The volume per atom of SnSeS (P3m1) depends on the biaxial strain in the (0001) plane. We seek the setting that gives 24.14 Å³, within 0.06 Å³, using calculations with rev-vdW-DF2 in VASP. Calculations are available only at the following settings: -2.4, -1.2, 0, +1.2 and +2.4 %.

The first run, at 0 %, gives 24.63 Å³. As the value found so far is too high and stretching a crystal usually gives it more volume, the search continues with -1.2 %. The result at this setting is 24.33 Å³. From a linear estimate based on the last two runs, the target should be reached at about -2.0 %. The run at -2.4 %, the nearest possible setting, gives 24.01 Å³. We conclude that the target of 24.14 Å³ cannot be met with the available settings. It falls between the results for -2.4 % and -1.2 %, neighbours in the list, and both miss the tolerance. The closest result, 24.01 Å³, belongs to -2.4 %. A linear fit between the two points reaches the target at about -1.9 %.